The aim is to find the share of Ti replaced by Ag at which the density of Ti (hcp) reaches 6.83 g/cm³, within 0.30 g/cm³. Calculations with PET-MAD-S 1.6 in UPET answer this. The set of possible settings was limited to 0, 25, 50, 75 and 100 %.

The starting point is 0 %. It gives 4.55 g/cm³. Since the first setting lies at one end of the range, a result that is too low leaves only one side open. The search moves to 50 %. This run gives 7.60 g/cm³. The results at 0 % and 50 % bracket the target. So 25 %, which lies in between, is tried next. The result is 6.10 g/cm³. No setting meets the target of 6.83 g/cm³. The neighbouring settings 25 % and 50 % give results on either side of it, but neither lies within the tolerance. The closer of the two is 25 %, with 6.10 g/cm³. A straight line between the two results reaches the target at about 37 %.

The runs described above are summarised here in the order in which they were performed.

| share replaced (%) | density (g/cm³) |
|---|---|
| 0 | 4.55 |
| 50 | 7.60 |
| 25 | 6.10 |